The aim is to find, among 13 crystals of three elements, one with a density of 10.3 g/cm³, within 0.3 g/cm³. Candidates are calculated one after the other with PBEsol in VASP.

The following table gives the mean atomic mass of each candidate, known before the search.

```
candidate	structure	mean atomic mass (u)
ZnCd6S7	Cm	68.88
CuPd2Sn	Heusler	98.77
Al2HgTe4	P-42m	109.28
Hf4AlGa	P4/mcc	135.11
Rb2MnF6	Fm-3m	37.76
TiTaC	P3m1	80.28
SrHfS3	P3m1	72.46
InCuPb2	P4/mmm	148.19
Al2BSb3	I-4m2	71.68
MgAs2O6	P-42_1m	30.02
BeCd4Te5	R3m	109.67
HfTi3Si4	Pmc2_1	54.30
W2MoN3	P-62c	84.28
```

Previous results on crystals of three elements indicate that the density is mostly higher when the mean atomic mass is higher. This trend directs the search.

The search starts with HfTi3Si4, which gives 6.0 g/cm³.

The value is too low. The candidate CuPd2Sn has a higher mean atomic mass, 98.77 u, and its result is 10.8 g/cm³.

Linear estimate from the last two results: a mean atomic mass of about 94.14 u. The closest remaining candidate is W2MoN3, at 84.28 u. Result: 13.9 g/cm³.

The result for W2MoN3 moved away from the target, against the rule of thumb. The mean atomic mass alone does not decide the outcome. The search continues. Since the value is above the target, the search moves to a lower mean atomic mass. ZnCd6S7, at 68.88 u, yields 4.8 g/cm³.

A straight line through the two latest results gives a mean atomic mass of about 78.19 u. TiTaC comes nearest with 80.28 u, and its result is 10.1 g/cm³.

This matches 10.3 g/cm³ within the tolerance. The search ends here.